## Locating a crystal with a chosen minimum direct gap among crystals that contain gallium

We look for a crystal among 11 crystals that contain gallium whose minimum direct gap is 1.0 eV, to within 0.1 eV. Each candidate is calculated separately with LDA, using Quantum ESPRESSO. All structures come from a preceding relaxation carried out with r2SCAN.

Before the search, the mean atomic mass of each candidate is available. The values are these:

```
candidate      structure  mean atomic mass (u)
GaInN2               R3m                  53.1
YScGaN3             P3m1                  40.9
GaIn3Te2Se2           C2                 103.4
MgGa2Se4           I-42m                  68.5
GaAgTeS       I2_12_12_1                  84.3
Ga2S3                 Cc                  47.1
MgAl2Ga2CdO8        Imm2                  32.7
AlGaAg2Se4           I-4                  78.5
AlGaIn2P4            R3m                  56.3
GaInBP3             Imm2                  48.0
Al3GaIn2P6          P3m1                  47.2
```

The choice is guided by earlier results for crystals that contain gallium. In those, crystals with a higher mean atomic mass mostly show a smaller minimum direct gap.

We begin with MgAl2Ga2CdO8. Result: 2.8 eV. We are above the target and go to a higher mean atomic mass: the calculation for AlGaAg2Se4, with a mean atomic mass of 78.5 u, yields 0.6 eV. The last two results, on a straight line, point to a mean atomic mass of roughly 70.2 u. Among those left, MgGa2Se4 is closest (68.5 u). Result: 1.0 eV. This crystal is therefore the one we were looking for, and the search ends after three runs.